Among 9 crystals of space group C2/c that contain nitrogen, we look for one with a minimum direct gap of 0.87 eV, to within 0.07 eV. Each candidate is calculated in turn with PBE, using VASP. Earlier calculations give the mean nearest-neighbour distance of each candidate, as listed below.

| candidate | mean nearest-neighbour distance (Å) |
|---|---|
| Mg3In2N4 | 2.109 |
| Mg3Al2N4 | 1.985 |
| Ca3Al2N4 | 2.096 |
| Mg3Ga2N4 | 2.026 |
| Mg3Sc2N4 | 2.107 |
| Ca3Ga2N4 | 2.134 |
| Y2C2N4O | 1.587 |
| Ca3Sc2N4 | 2.245 |
| Ca3In2N4 | 2.267 |

Among crystals of space group C2/c that contain nitrogen, a larger mean nearest-neighbour distance has mostly gone with a smaller minimum direct gap in earlier results. We use this to decide which candidate to try.

1. We start with Ca3Ga2N4, which gives 1.92 eV.
2. Too high. The next candidate, Ca3In2N4, has a larger mean nearest-neighbour distance of 2.267 Å and gives 0.84 eV.

So this is the crystal in question, and no further candidates need to be checked.